Among 12 crystals of three elements, one is wanted with an effective electron mass of 0.619 mₑ, give or take 0.020 mₑ. The effective electron mass comes from PBE+D3(BJ) calculations in GPAW, run for one candidate at a time. Each crystal structure had first been relaxed with PBEsol, and these calculations build on that.

The minimum direct gap of each candidate comes from earlier calculations and is collected in the following table.

| candidate | structure | minimum direct gap (eV) |
|---|---|---|
| LiBO2 | P2_1/c | 5.7 |
| AlGaS3 | Cm | 1.4 |
| SiGe5N8 | F-43m | 2.0 |
| ZnGa2Se4 | I-4 | 1.6 |
| GaIn3P4 | Pmm2 | 0.8 |
| LiAlH4 | I4_1/a | 3.8 |
| MgSiO3 | R-3c | 3.9 |
| Mg3CdTe4 | Cm | 1.8 |
| BaSb2O6 | P-31m | 3.3 |
| CsAgO | I4/mmm | 1.5 |
| BiSbO4 | C2/c | 2.9 |
| Si2N2O | Cmc2_1 | 5.2 |

In earlier results for crystals of three elements, the ones with a larger minimum direct gap mostly had a larger effective electron mass as well. This serves as a guide for the search. A first calculation for BaSb2O6 yields an effective electron mass of 0.435 mₑ. The value falls short, so the search turns to Si2N2O, whose minimum direct gap is larger at 5.2 eV. Its result is 0.584 mₑ. From a straight line through the last two points, the target corresponds to a minimum direct gap of roughly 5.6 eV. Among the remaining crystals, LiBO2 with 5.7 eV comes closest. It gives 0.632 mₑ. The result falls within the tolerance, so this crystal is the answer and no more candidates need checking.